## A target elastic constant C12 among crystals that contain germanium

The search looks among 9 crystals that contain germanium for one with an elastic constant C12 of 76.1 GPa, within 4.0 GPa. Each candidate is calculated in turn with PBE in GPAW.

The following table shows the volume per atom for each candidate, taken from earlier calculations.

| candidate | structure | volume per atom (Å³) |
|---|---|---|
| GeO2 | P4_12_12 | 15.716 |
| Si3Ge | P3m1 | 21.251 |
| CaMoGeO6 | P312 | 12.755 |
| Si5Ge | P3m1 | 21.021 |
| TiGe2SnO6 | R3m | 13.284 |
| HfGeO4 | I-4m2 | 12.738 |
| Li2AlGaGe2 | R3m | 18.382 |
| SiGe5N8 | F-43m | 9.970 |
| ZnGeP2 | I-42d | 20.555 |

Earlier results for crystals that contain germanium suggest a rule. A larger volume per atom mostly comes with a lower elastic constant C12. Candidates were chosen with this in mind.

The first candidate is CaMoGeO6. Its elastic constant C12 is 122.1 GPa.

The result is too high. The next crystal, GeO2, has a larger volume per atom of 15.716 Å³. It yields 3.4 GPa.

A linear estimate from the last two results gives a volume per atom of about 13.902 Å³. The closest remaining crystal is TiGe2SnO6, at 13.284 Å³. Its result is 120.3 GPa.

Of the values computed in three runs, the one for TiGe2SnO6 (120.3 GPa) came closest. By those results and the search rule, the wanted crystal should have a volume per atom between 13.284 Å³ and 15.716 Å³. No untried candidate falls there, so the search ends without a result.